The task is to find which of 10 crystals of space group Cm has a band gap of 0.27 eV, within 0.05 eV. The band gap is calculated for one candidate at a time with PBEsol in GPAW 26.7.0.

The candidates and their formation energy, as obtained in earlier calculations, are as follows.

```
candidate    formation energy (eV/atom)
Zn4CdO5                         −1.3545
Mg3Zn2SnO6                      −1.9591
Al3As2P                         −0.4759
NbWSi3Ge                        −0.4335
Al2In3SbAs4                     −0.2346
Mg3Hg3Se2S4                     −0.7251
AlCuAg2                         −0.0829
Zn2CdO3                         −1.2669
ZrHfGe2O8                       −2.5341
CuAgSi4As6                       0.0053
```

Among crystals of space group Cm, a higher formation energy has in earlier results mostly gone with a smaller band gap, and the selection is made accordingly. Starting with ZrHfGe2O8, the result was 3.56 eV. The value lies above the target. The next calculation was for AlCuAg2, which has a higher formation energy (−0.0829 eV/atom), and the result was 0.00 eV. A linear estimate from the last two results placed the target at a formation energy of about −0.2688 eV/atom. The nearest candidate left was Al2In3SbAs4 (−0.2346 eV/atom), which gave 0.31 eV. The result matches the target of 0.27 eV, so this is the crystal that was looked for. The search took three runs.